Choice of biaxial strain in the (001) plane for a set density of La2Au3Sb (Pmm2)

Which biaxial strain in the (001) plane gives La2Au3Sb (Pmm2) a density of 10.451 g/cm³? The tolerance is 0.010 g/cm³. Runs with PBE in VASP 6.6.1 settle this. Only the settings -0.5, 0, +0.5 and +1 % are available for runs.

The search starts at 0 %. The value there is 10.544 g/cm³. The value so far is too high. It is known that stretching a crystal usually lowers its density. The next setting is chosen on the side this points to. That setting is +0.5 %. It gives 10.487 g/cm³. Drawing a straight line through the last two results gives about +0.82 %. The closest setting available is +1 %. It yields 10.430 g/cm³. No available setting meets the target of 10.451 g/cm³. The two neighbouring settings +0.5 % and +1 % bracket it. Both results fall outside the tolerance. The nearest is +1 %, which gives 10.430 g/cm³. Linear interpolation puts the target near +0.82 %.